## Finding the biaxial strain in the (001) plane that gives CoNiSi2 (Pmc2_1) the wanted in-plane stress

Here's the question: at which biaxial strain in the (001) plane does the in-plane stress of CoNiSi2 (Pmc2_1) reach 2.723 GPa, to within 0.300 GPa? We answer it with PBEsol calculations in SIESTA 5.4.2. Before guessing, remember that the setting can only be -1, -0.5, +0.5 and +1 %, because those are the runs we are able to do.

Our first run is at -1 %, and it returns -3.073 GPa. With the value too low, and given that more stretching needs more tensile stress, the next setting to try is +0.5 %. It gives 1.382 GPa.

From a linear estimate based on the last two runs, the target should be near +0.95 %, so the next run is at +1 %, the nearest available, giving 2.910 GPa. That is within the tolerance, so we stop.